The target is a mean nearest-neighbour distance of 1.7315 Å for Si5GeN8 (Pm), with a tolerance of 0.0007 Å. The strain along [010] under uniaxial stress is varied between runs, each calculated with PET-OMAD-S in UPET 0.3.1. At settings other than -3, -1.5, 0, +1.5 and +3 %, no runs could be done.

A first run is made at 0 %. It gives 1.7425 Å. It is known that stretching a crystal usually moves its atoms apart. With the current value too high, the search therefore moves to -1.5 %, where the result is 1.7378 Å.

A straight line fitted through the two latest points meets the target near -3.5 %. The closest setting available, -3 %, yields 1.7318 Å. This lies within the tolerance, and the search ends after three runs.